There are 12 crystals that contain boron to choose from. The aim is a formation energy of -2.01 eV/atom, within 0.09 eV/atom. Candidates are calculated one after the other with PBEsol in VASP. Each candidate's volume per atom is available from earlier calculations. These values appear in the table that follows.

```
candidate	volume per atom (Å³)
AlB4Sb2N3 (Cm)	13.336
GaBP2 (Ima2)	15.597
MnCr2B2 (P4/mbm)	8.541
MgBe2B2O6 (Pnnm)	7.590
Sc2InB2N5 (Immm)	9.821
VGe2B (R3m)	13.645
LuAlB4 (Cmmm)	9.648
ScBSb2 (P3m1)	22.488
Co2NiPtB4 (Pm)	8.423
In2WB2 (Imm2)	15.403
MnFe2NiB2 (Cmm2)	8.589
B8P3N5 (Cm)	7.934
```

For crystals that contain boron, earlier results indicate that the volume per atom and the formation energy tend to rise together. This informs which candidate to try.

We begin with LuAlB4. The result is -0.52 eV/atom. Too high. We move to a smaller volume per atom and select MgBe2B2O6, with 7.590 Å³. There the value is -2.46 eV/atom. A linear estimate from the last two results points to a volume per atom near 8.067 Å³. The closest candidate left is B8P3N5, with 7.934 Å³. Its value is -0.54 eV/atom. This search closes without a result after three runs. Its guiding rule and the values found so far point to a volume per atom above 7.590 Å³ and below 7.934 Å³. No candidate left untried lies in that window. The best approach was -2.46 eV/atom, for MgBe2B2O6.